The mean nearest-neighbour distance of TaNbC2 (P-6) should come to 2.142 Å, within 0.001 Å. Runs with PET-MAD-S 1.6 in UPET search for the pressure that gives it. The only available settings are 0, 2, 4 and 8 GPa.

The first run, at 2 GPa, gives 2.139 Å.

The value so far is too low. Since pressure usually brings the atoms closer together, the next run uses 0 GPa, which gives 2.143 Å.

With this result inside the tolerance, the search is complete.